Candidates from a set of 14 crystals of space group P2/m are calculated one at a time with PET-OMAD-S in UPET 0.3.1, until one shows a maximum zone-centre phonon frequency without LO shift of 297 cm⁻¹ within 20 cm⁻¹. We collect the bulk modulus of the candidates, taken from earlier calculations, in the following table.

| candidate | bulk modulus (GPa) |
|---|---|
| Ge3TeSe2 | 61 |
| Lu4Sb2AsP | 60 |
| HfPd2PtGe2 | 153 |
| BaCaMg4As4 | 48 |
| WMo3N4 | 352 |
| Nb3Ag | 149 |
| GePb3 | 38 |
| Al6Cu2Rh | 106 |
| ZrPd2PtGe2 | 146 |
| Sc5InN6 | 198 |
| LaSc2AlN4 | 158 |
| TiTa2VC4 | 282 |
| TiMo7 | 238 |
| TiPd2PtGe2 | 161 |

Among crystals of space group P2/m, a higher bulk modulus mostly goes with a higher maximum zone-centre phonon frequency without LO shift in earlier results. We use this trend to choose the next candidate.

For WMo3N4, the first candidate, we obtain a maximum zone-centre phonon frequency without LO shift of 628 cm⁻¹. Being above the target, this points to a crystal with a lower bulk modulus, and Sc5InN6, at 198 GPa, yields 638 cm⁻¹. With Sc5InN6, the result moves the wrong way, against the rule of thumb. This means bulk modulus does not account for everything, and we go on with the search. Being above the target, this points to a crystal with a lower bulk modulus, and BaCaMg4As4, at 48 GPa, yields 297 cm⁻¹. This crystal therefore matches the target of 297 cm⁻¹, and the search stops after three runs.